We sought the biaxial strain in the (001) plane at which the strain normal to the plane of B3AsN2 (I-4m2) reaches 0.80 %, within 0.08 %, using PBEsol calculations in Quantum ESPRESSO. Calculations are available only at -1.6, -0.8, +0.8 and +1.6 %.

We started at +1.6 % and obtained -0.83 %. So far the result is too low. It is known that a crystal that is stretched in a plane usually gets thinner across it. The search therefore moves to +0.8 %. There the value is -0.42 %. From the last two runs, a linear estimate puts the target at about -1.58 %. The run at the nearest setting, -1.6 %, yielded 0.80 %. This lies within the tolerance of the target value. No further runs are needed.